We have 9 crystals that contain iron, and we want to find one with a formation energy of −1.25 eV/atom, within 0.07 eV/atom. The formation energy is calculated with PBEsol in SIESTA, one candidate at a time.

Before we begin, it helps to look at the mean nearest-neighbour distance of each candidate. The values come from earlier calculations and are shown below.

```
candidate  structure  mean nearest-neighbour distance (Å)
FeNi3          Fm-3m                                2.408
FeCoNiPt        Pmmm                                2.546
FeNiF4          Cmmm                                2.002
FeNi3           R-3m                                2.464
Ca2NbFeO6     P4/mmm                                2.050
FeSbO4         I-4m2                                2.015
TiFe2RuO6         R3                                1.921
MnFeCoPt        P4mm                                2.493
Fe4Co5Pt        Cmmm                                2.407
```

Earlier results for crystals that contain iron show that those with a larger mean nearest-neighbour distance mostly have a higher formation energy as well. We can use this to guide our choice among the candidates.

To begin, we calculate MnFeCoPt and obtain a formation energy of −0.08 eV/atom. To bring the value down, a crystal with a smaller mean nearest-neighbour distance is needed. FeSbO4, with a mean nearest-neighbour distance of 2.015 Å, gives −1.24 eV/atom. This lies close enough to −1.25 eV/atom, so the search ends with this crystal after two runs.